Setting the minimum direct gap of Ba2ZrTiO6 (P4/mmm) by varying the pressure

For Ba2ZrTiO6 (P4/mmm), we look for the pressure that brings the minimum direct gap to 2.52 eV, within 0.01 eV. The runs are done with PBE in GPAW. Runs can only be done at 0, 4, 8 and 16 GPa. Nothing in between is available.

The first run, at 0 GPa, gives 2.31 eV. Run 1 was at an end of the available range. The value was too low. The search continues on the one remaining side. Setting 8 GPa gives 2.43 eV. Joining the last two results by a straight line gives about 14.0 GPa for the target. At 16 GPa, the nearest setting, the result is 2.52 eV. That is close enough to the target of 2.52 eV, so the search stops here after three runs.